Using PBE in Quantum ESPRESSO, we calculate the lattice parameter b of MgZnPbS3 (Imm2) at several values of the pressure until it reaches 5.63 Å, within 0.01 Å. Here the available settings are 0, 2, 4 and 6 GPa, and results exist for no others.

The search opens with a run at 4 GPa, which gives 5.57 Å. As the value we have is too low, we use the fact that pressure usually shortens the lattice parameters to decide where to go next. This points to 2 GPa, for which the calculation gives 5.63 Å. With this result inside the tolerance, the search is finished.